We sought the share of Sn replaced by Zr at which SnO2 (Pa-3) had a bulk modulus of 261.37 GPa, within 1.00 GPa, and answered the question with r2SCAN+rVV10 in VASP. No settings other than 0, 25, 50, 75 and 100 % could be used for the runs.

The search began at 25 %, where the value came out at 239.72 GPa. As the result lay below the target and the direction was not yet known, a second run was made at 75 %. This gave 244.52 GPa. The last step had gone the right way but not far enough, so the next run went further, to 100 %, and gave 261.72 GPa. With this value inside the tolerance, the search was complete after three runs.